The hunt for a set maximum zone-centre phonon frequency without LO shift among crystals that contain hydrogen

Calculations with r2SCAN in VASP are made one candidate at a time, to find which of 16 crystals that contain hydrogen has a maximum zone-centre phonon frequency without LO shift of 967 cm⁻¹, within 30 cm⁻¹.

The table below lists the mean nearest-neighbour distance of each candidate, taken from earlier calculations.

```
candidate	mean nearest-neighbour distance (Å)
VH (rock salt)	1.9630
KCuH3 (cubic perovskite)	1.9988
VH2 (fluorite)	1.8147
TiH (P4_2/mmc)	1.8646
SrAlGeH (P3m1)	2.1160
NbH (I4/mmm)	1.9547
Mg2FeH6 (Fm-3m)	1.7011
ZrH2 (fluorite)	2.0779
MgAlHC (P4/mmm)	2.1307
SrGaSnH (P3m1)	2.1760
CaGaSnH (P3m1)	2.1406
CaGaGeH (P3m1)	2.0763
SmH2 (fluorite)	2.3997
BaH2 (Pnma)	2.6654
ErH2 (fluorite)	2.2340
KMgH3 (cubic perovskite)	2.1578
```

Previous results offer a hint for crystals that contain hydrogen: where the mean nearest-neighbour distance is larger, the maximum zone-centre phonon frequency without LO shift is mostly lower.

Starting with ZrH2, the calculation gives 1231 cm⁻¹.

Since the value is above the target, ErH2 follows, its mean nearest-neighbour distance of 2.2340 Å being larger. It returns 1157 cm⁻¹.

A linear estimate aims at a mean nearest-neighbour distance of about 2.6348 Å, and BaH2, at 2.6654 Å, is the nearest candidate remaining. It gives 982 cm⁻¹.

That matches the target of 967 cm⁻¹, so this crystal is the one sought.